Target: a mean nearest-neighbour distance of 2.349 Å for ZnS (zinc blende), to within 0.001 Å. Variable: shear strain between [110] and [001]. Calculations: MACE-MPA-0, MACE. Calculations are available only at 0, +1.5, +3 and +4.5 %.

The search begins at 0 % with a result of 2.359 Å. Run 1 was placed at a boundary setting and returned a value above the target. All remaining candidates lie on one side of it. The next run, at +1.5 %, returned 2.354 Å.

A straight line through the last two runs reaches the target at about +3.0 %. The nearest available setting is +3 %, which gives 2.348 Å. The deviation from the target 2.349 Å is within the tolerance, so the search stops here.

The table below gives every run in chronological order.

```json
[
  {"strain (%)": 0, "mean nearest-neighbour distance (Å)": 2.359},
  {"strain (%)": 1.5, "mean nearest-neighbour distance (Å)": 2.354},
  {"strain (%)": 3, "mean nearest-neighbour distance (Å)": 2.348}
]
```